**Matching a target Debye temperature within a set of crystals that contain gallium**

Here the search is over 13 crystals that contain gallium for a Debye temperature of 266.71 K, allowing 9.00 K. The calculations are done one at a time with PBEsol in GPAW 26.7.0. The table below lists the volume per atom of each candidate, as known from earlier calculations.

| candidate | structure | volume per atom (Å³) |
|---|---|---|
| AlGaCu | half-Heusler | 15.70 |
| GaAuTe2 | I-42d | 29.54 |
| GaPt3 | Cu3Au type | 14.75 |
| Li4Ga4Si3Ge | P-43m | 17.00 |
| Li2Ga2TeSe3 | C2 | 24.71 |
| GaAlAs2 | P-4m2 | 22.99 |
| GaAlAs2 | I-42d | 23.00 |
| AlGaSbAs | I2_12_12_1 | 25.75 |
| GaRu | CsCl type | 13.42 |
| GaInS3 | R32 | 19.98 |
| Ga4Sb3As | P-43m | 27.14 |
| AlGa3Sb4 | P-43m | 28.68 |
| Sc3GaC | Pm-3m | 17.44 |

Earlier results show that, for crystals that contain gallium, those with a larger volume per atom mostly have a lower Debye temperature. The choice of candidates follows this.

I started with GaInS3, whose Debye temperature comes out as 306.93 K. That is too high, so the next candidate should have a larger volume per atom: GaAlAs2 (I-42d), with 23.00 Å³. It gives 350.76 K. Against the trend, GaAlAs2 (I-42d) ends up further from the target. That means the volume per atom does not account for everything. Since the result is too high, I moved to a crystal with a larger volume per atom, namely Ga4Sb3As (27.14 Å³), which gives 267.28 K. With this result the crystal counts as a match for 266.71 K, and no further candidates need to be checked.